Among 12 crystals of three elements, a crystal with a minimum direct gap of 5.84 eV (tolerance 0.10 eV) was sought. Each candidate was calculated in turn with r2SCANh in VASP 6.6.1. The geometries used were taken from prior relaxations with r2SCAN.

For all candidates, the mean atomic mass was available beforehand, as listed below.

```
candidate,structure,mean atomic mass (u)
NaSrP,half-Heusler,47
Rb2TiCl6,Fm-3m,48
Nb2Pd3S8,Pbam,59
Pb4Se3S,P-6m2,137
MgHg3S4,Pm,94
LiMgSb,P6_3mc,51
TlSbS2,R-3m,98
LiZnSb,P6_3mc,65
CaMgO2,Pmmn,24
ZrGeO4,P2_1,38
CsMnI3,P6_3/mmc,114
YCuS2,P-4m2,54
```

The choice was guided by earlier results for crystals of three elements, among which a higher mean atomic mass mostly went with a smaller minimum direct gap. The first candidate was Rb2TiCl6, with a minimum direct gap of 3.29 eV. To bring the value up, a lower mean atomic mass was needed. CaMgO2, at 24 u, was calculated and returned 5.90 eV. This crystal satisfied the criterion, and the search was closed.